Among 10 crystals that contain lead, I wanted one with a density of states near the Fermi level of 0.08 states/eV per atom, to within 0.01 states/eV per atom. The density of states near the Fermi level was calculated with PBE+D3 in CP2K for one candidate at a time. The mean nearest-neighbour distance of each candidate is already known from earlier calculations, and I list it in the table below.

```
candidate         mean nearest-neighbour distance (Å)
Ag2SiPbO4 (Pmmm)                               2.1494
Al2GePbI2 (P3m1)                               2.8647
GeSn2Pb3 (Imm2)                                2.8637
SiPb3 (P3m1)                                   2.8091
Li2SiPbO4 (Pmmm)                               1.9600
PbBi (P4/mmm)                                  3.5022
Li3Pb (Fm-3m)                                  2.8786
Ge2SnPb (P3m1)                                 2.7156
Si2Ge3Pb2C (Pm)                                2.2700
SrPb (Cmcm)                                    3.3016
```

In earlier results for crystals that contain lead, the density of states near the Fermi level is mostly higher when the mean nearest-neighbour distance is larger. This trend guides the choice.

I began with Ag2SiPbO4 and got 0.21 states/eV per atom. That is too high, so next is a crystal with a smaller mean nearest-neighbour distance: Li2SiPbO4, with 1.9600 Å. It gives 0.08 states/eV per atom. That matches the target of 0.08 states/eV per atom within the tolerance, so this crystal is the one, found after two runs.